Goal: which of 8 films with (100) faces has an electron affinity of 5.25 eV, within 0.05 eV? Electron affinity calculated one candidate at a time, with optB88-vdW in CP2K. Note on geometry. Relaxed earlier with r2SCAN, a different method. Known from earlier runs: the band gap of each candidate. See the table.

```
candidate        crystal structure    film  band gap (eV)
Ga5AsP3N(100)                 Imm2   3.8 Å          0.571
HfTiO4(100)                  I-4m2   7.8 Å          2.965
RhP2(100)                   P2_1/c  15.8 Å          0.148
HfO2(100)                 P4_2/nmc   5.3 Å          2.662
ZrS2(100)                   Pca2_1  12.8 Å          1.208
AlGa2SbAs2(100)              I-4m2   8.2 Å          0.799
Sc5InN6(100)                  C2/m  14.3 Å          0.294
GaIn4Sb5(100)                I-4m2   4.6 Å          0.742
```

Earlier results on films with (100) faces: as the band gap rises, the electron affinity mostly falls. A larger band gap usually means a smaller electron affinity. This guides which candidate to try. First calculation, AlGa2SbAs2(100): 4.10 eV. Too low a result points to a smaller band gap, and RhP2(100), at 0.148 eV, is calculated next, yielding 5.28 eV. This crystal is the one we wanted. Search done after two runs.